Which of the crystals that contain tellurium has the required quasiparticle mass enhancement

We seek, among 11 crystals that contain tellurium, a crystal whose quasiparticle mass enhancement is 1.18 to within 0.01. Each candidate is calculated in turn using PBEsol+DMFT in w2dynamics 1.1.5 on the bands of Quantum ESPRESSO 7.5. All structures had been relaxed with r2SCAN+D3(BJ) before these calculations were made. The calculations assume a paramagnet at 600 K. From earlier calculations, the candidates have the following maximum instantaneous d-shell moment:

```
candidate          max. instantaneous moment of a d shell (μB)
MoTe2 (P2_1/m)                                            1.76
HfNb2Te6 (P-31m)                                          1.78
PdTeSe (P3m1)                                             0.87
Hf3TiTe8 (R-3m)                                           1.53
TiTe2 (CdI2 type)                                         1.55
TiPtTe4 (P2/m)                                            1.55
TiTeSe (P2_1/m)                                           1.51
NbTe2 (Pa-3)                                              2.10
Hf2NbTe6 (P-31m)                                          1.79
NbTe2 (CdI2 type)                                         1.77
ZrTiTe4 (P2/m)                                            1.54
```

Among crystals that contain tellurium, a larger maximum instantaneous d-shell moment mostly goes with a larger quasiparticle mass enhancement, according to earlier results. The search uses this rule.

We begin with ZrTiTe4 and obtain 1.10.

The result is below target, so a larger maximum instantaneous d-shell moment is called for. TiTe2 has 1.55 μB and comes out at 1.15.

The result falls short of the target. We therefore choose MoTe2, whose maximum instantaneous d-shell moment is larger (1.76 μB), and obtain 1.06.

The result for MoTe2 moved away from the target, against the rule of thumb. The maximum instantaneous d-shell moment is therefore not the only factor. The search continues. With the value too low, a candidate with a larger maximum instantaneous d-shell moment follows. Hf2NbTe6, whose maximum instantaneous d-shell moment is 1.79 μB, gives 1.18.

The result meets the target of 1.18, so this is the crystal that was looked for.